Which of 8 crystals of space group P3m1 has a volume per atom of 27.458 Å³, within 0.700 Å³? The volume per atom is calculated for one candidate at a time with SevenNet-0 in SevenNet.

For each candidate, the table gives the known mean atomic mass.

```
candidate	mean atomic mass (u)
CoPtAsI	113.96
AlGaInAs3	72.72
Cd6TeSeS4	84.11
TiMo3CN3	48.72
ZnSiSb2	84.25
Mg4HfGeO8	34.02
Y3ScO6	40.77
ZrHfSnS6	64.53
```

Since earlier results for crystals of space group P3m1 show a larger volume per atom mostly where the mean atomic mass is higher, the candidates are chosen with this in mind.

The first candidate is ZrHfSnS6, with a volume per atom of 21.093 Å³.

With the value below the target, ZnSiSb2 is tried next for its higher mean atomic mass of 84.25 u. The result is 28.540 Å³.

Next is Cd6TeSeS4, with a mean atomic mass of 84.11 u, closest among the remaining candidates to the estimate of 81.38 u from a straight line through the last two results. It gives 28.370 Å³.

For AlGaInAs3, chosen for its lower mean atomic mass of 72.72 u after a result that was too high, the calculation gives 25.572 Å³.

No untried candidate has a mean atomic mass between 72.72 u and 84.11 u, which is where the results and the search rule place the wanted crystal. The search therefore stops here. Of the crystals computed, Cd6TeSeS4 came closest, with 28.370 Å³.